### Which strain along [11-20] under uniaxial stress gives BN (P6_3/mmc) the volume per atom we want?

For BN (P6_3/mmc), which strain along [11-20] under uniaxial stress gives a volume per atom of 8.775 Å³, within 0.005 Å³? I find out by running rev-vdW-DF2 calculations in VASP. I can only run the calculations at -1.5, -1, -0.5 and 0 %, so the answer must be picked from these settings.

My first run, at 0 %, gives 8.873 Å³. The value so far is too high. Since stretching a crystal usually gives it more volume, I know which side to search on, and I try −0.5 % next. It gives 8.843 Å³. Drawing a straight line through the last two results, I expect the target near −1.63 %. I run the closest available setting, −1.5 %, and get 8.772 Å³. The result lies within the tolerance, so I am done after three runs.